Setting the pressure to reach a target density in VZn3 (Cu3Au type)

We sought the pressure at which the density of VZn3 (Cu3Au type) reaches 8.24 g/cm³, within 0.02 g/cm³. The density was calculated with LDA in GPAW 26.7.0. Only 0, 2, 4 and 8 GPa are available as settings for the runs.

At 0 GPa, the result is 8.03 g/cm³. The current result is too low. Because pressure raises the density, the search moved to 2 GPa, which gave 8.14 g/cm³. A straight line through the last two runs points to about 3.8 GPa. The run at 4 GPa, the nearest setting, gives 8.24 g/cm³. At 4 GPa, the value of 8.24 g/cm³ meets the target of 8.24 g/cm³.